Calculations with SIESTA 5.4.2 at the RPBE level were carried out candidate by candidate to find which of 11 films with (010) faces has a work function of 4.315 eV within 0.030 eV. Earlier calculations provide the mean nearest-neighbour distance for every candidate, as summarized below.

```
candidate         crystal structure                     film  mean nearest-neighbour distance (Å)
NiCu4Ag(010)                     Cm                    3.7 Å                                2.516
TiAlRe2(010)                      –   9 Å, Al at the surface                                2.637
Ga3SbP2(010)                   Imm2                    6.1 Å                                2.470
NiPdSi2(010)                      –  11 Å, Si at the surface                                2.363
HfTiRe2(010)                      –   9 Å, Hf at the surface                                2.664
PtOsO4(010)                    Cmmm                   12.9 Å                                1.984
HfWO4(010)                     Cmmm                   10.5 Å                                2.011
TiRe(010)                         –   9 Å, Ti at the surface                                2.650
TiNbRe2(010)                      –   9 Å, Nb at the surface                                2.658
Ni2Pd2Si3Ge(010)                  –  11 Å, Ge at the surface                                2.390
CuAuSn8(010)                   C222                   11.8 Å                                2.839
```

Among films with (010) faces, a larger mean nearest-neighbour distance has mostly gone with a smaller work function in earlier results, and the choice of candidates is guided by this.

1. The search starts with HfTiRe2(010), which yields a work function of 3.768 eV.
2. Being too low, this led us to a candidate with a smaller mean nearest-neighbour distance, namely Ga3SbP2(010) (2.470 Å), for which the calculation gives 4.409 eV.
3. A linear estimate from the last two results places the target near a mean nearest-neighbour distance of 2.498 Å. The closest remaining candidate is NiCu4Ag(010), with 2.516 Å. It gives 4.296 eV.

This matches the target of 4.315 eV within the tolerance, so this crystal is the one in question.